I want to find, among 9 crystals that contain manganese, one with a net spin moment per atom of 1.293 μB, within 0.030 μB. I compute the candidates one after another with PBE in Quantum ESPRESSO 7.5. All structures used here had first been relaxed with PBEsol.

Known values of the density of states near the Fermi level, from earlier calculations, for each candidate:

```json
[
  {"candidate": "Mn2PCl", "structure": "P3m1", "DOS within 0.2 eV of the Fermi level (states/eV per atom)": 0.723},
  {"candidate": "Mn2NCl", "structure": "P-4m2", "DOS within 0.2 eV of the Fermi level (states/eV per atom)": 0.654},
  {"candidate": "MnNiPtGe", "structure": "F-43m", "DOS within 0.2 eV of the Fermi level (states/eV per atom)": 0.582},
  {"candidate": "MnAl2RePb2", "structure": "P-4m2", "DOS within 0.2 eV of the Fermi level (states/eV per atom)": 0.363},
  {"candidate": "Mn3NiO", "structure": "P4/mmm", "DOS within 0.2 eV of the Fermi level (states/eV per atom)": 1.172},
  {"candidate": "Mn3NiP", "structure": "P4/mmm", "DOS within 0.2 eV of the Fermi level (states/eV per atom)": 0.870},
  {"candidate": "Mn2Cu2SbAs", "structure": "P4mm", "DOS within 0.2 eV of the Fermi level (states/eV per atom)": 0.598},
  {"candidate": "MnFe2NiGe2", "structure": "P3m1", "DOS within 0.2 eV of the Fermi level (states/eV per atom)": 0.820},
  {"candidate": "Mn2FeNi", "structure": "P4/mmm", "DOS within 0.2 eV of the Fermi level (states/eV per atom)": 0.943}
]
```

For crystals that contain manganese, earlier results show the density of states near the Fermi level and the net spin moment per atom mostly rising together: a higher density of states near the Fermi level, a larger net spin moment per atom. I choose the candidates with this in mind.

The first candidate is Mn3NiO, which gives 1.520 μB. The value is above the target. I move to Mn2FeNi, whose density of states near the Fermi level is lower (0.943 states/eV per atom), and obtain 1.872 μB. For Mn2FeNi, the value went the wrong way, contrary to the rule of thumb, so the density of states near the Fermi level does not decide everything. I go on. Since the result exceeds the target, I choose Mn2NCl, with a lower density of states near the Fermi level of 0.654 states/eV per atom. It yields 1.284 μB. This is the crystal sought. The search is complete.